For HfO2 (fluorite) we search for the biaxial strain in the plane normal to [001] that gives a shortest interatomic distance of 2.184 Å within 0.002 Å. Each run is a PBE calculation in the unnamed plane-wave code. Runs are possible only at -2, -1.5, 0, +2, +2.5 and +3 %.

The first run, at 0 %, gives 2.207 Å.
The current result is too high. It helps to recall that stretching a crystal usually moves its atoms apart. Following that, we moved to -1.5 %, with a result of 2.189 Å.
Fitting a straight line to the last two runs gives an estimate of about -1.92 %. We take -2 %, as close as we can get, and obtain 2.184 Å.
This is close enough to the target of 2.184 Å, and the search stops after three runs.